## Selecting one of the crystals that contain caesium by its bulk modulus

Which of the 13 crystals that contain caesium has a bulk modulus within 1.0 GPa of 35.7 GPa? I calculated the candidates in turn with PBE, using GPAW 26.7.0. The table below gives the volume per atom of the candidates, taken from earlier calculations.

\begin{tabular}{lr}
\hline
candidate & volume per atom (Å³) \\
\hline
CsSnBr2Cl (P4/mmm) & 39.20 \\
CsRbLu2Se4 (C2/m) & 31.01 \\
CsLi3S2 (P-3m1) & 34.00 \\
Cs2PbCl6 (Fm-3m) & 35.03 \\
Cs2AgSbBr6 (Fm-3m) & 36.78 \\
Cs2NaGaF6 (Fm-3m) & 17.37 \\
Cs2CdHgF6 (Fm-3m) & 19.58 \\
Cs2AlAgBr6 (Fm-3m) & 32.76 \\
CsLiBrCl (P4/nmm) & 32.29 \\
Cs2TeI6 (Fm-3m) & 49.04 \\
Cs2HI (P4/mbm) & 44.63 \\
Cs2SnCl6 (Fm-3m) & 34.15 \\
CsHgCl3 (cubic perovskite) & 31.46 \\
\hline
\end{tabular}

For crystals that contain caesium, previous results indicate that the volume per atom and the bulk modulus tend to move in opposite directions: where the volume per atom is larger, the bulk modulus is mostly lower. This informs the order of candidates.

The calculation for Cs2TeI6, the first candidate, gives 7.1 GPa. That is too low, so the next candidate should have a smaller volume per atom: CsRbLu2Se4, at 31.01 Å³. It gave 36.3 GPa. With this result, the crystal sought has been found, after two runs.